# Crystals that contain titanium screened by formation energy

The target was a formation energy of -0.4429 eV/atom, within 0.0700 eV/atom, among 10 crystals that contain titanium. Each candidate was calculated separately with r2SCAN in the unnamed code.

The known values of mean atomic mass for the candidates were:

```
candidate,structure,mean atomic mass (u)
Ti2BC,P2_1/m,29.64
Ti2RuMo,Heusler,73.19
Ti6GaSiB,P-6,43.98
TiTaNb2C2,P3m1,73.11
TiMo6,C2/m,89.08
TiMo2SnTe8,C2/m,114.94
TiNi4SnO8,F-43m,37.81
TiRuW2O8,Cm,53.72
TiAlW,P-6m2,86.23
TiSiN2O,Cc,23.99
```

For crystals that contain titanium, earlier results showed that the formation energy was mostly higher where the mean atomic mass was higher. The search made use of this.

The first candidate, TiMo6, gave a formation energy of -0.0793 eV/atom. The value lay above the target. Ti2RuMo, with a lower mean atomic mass of 73.19 u, was calculated next and gave -0.4107 eV/atom. The result matched the target of -0.4429 eV/atom within the tolerance, so this crystal was the one sought.